Exercise: find the thickness of a film with (001) faces for which the density of states at the Fermi level of BaSi (Cmcm) equals 0.29 states/eV per atom to within 0.04 states/eV per atom. We use PBEsol, as implemented in GPAW. The allowed settings are 4.1, 10.2, 16.4 and 22.5 Å, and no others.

A first calculation at 16.4 Å yields 0.42 states/eV per atom. This is too high. One run alone does not tell us which way to go, so we try 4.1 Å. It gives 1.04 states/eV per atom.

We moved away from the target. The next setting, 22.5 Å, lies on the other side. There we get 0.30 states/eV per atom. That is close enough to 0.29 states/eV per atom. No further run is needed.

The table below lists all runs described above. They appear in the order in which they were made.

\begin{tabular}{lr}
\hline
thickness (Å) & DOS at the Fermi level (states/eV per atom) \\
\hline
16.4 & 0.42 \\
4.1 & 1.04 \\
22.5 & 0.30 \\
\hline
\end{tabular}